I search for the biaxial strain in the (111) plane at which the density of GaIn4CuS8 (F-43m) comes to 4.55 g/cm³, accepting a deviation of 0.01 g/cm³. Each run is a PBE calculation in GPAW 26.7.0. Only the following settings can be computed: -2, -1, 0, +1 and +2 %.

The first run, at 0 %, gives 4.60 g/cm³.
+2 % is the next setting I try, because the value is too high and stretching a crystal usually lowers its density. It yields 4.49 g/cm³.
I draw a straight line through the last two results. It meets the target near +0.9 %, so I run at +1 %, the closest setting, and get 4.55 g/cm³.
This satisfies the tolerance, so no further run is needed.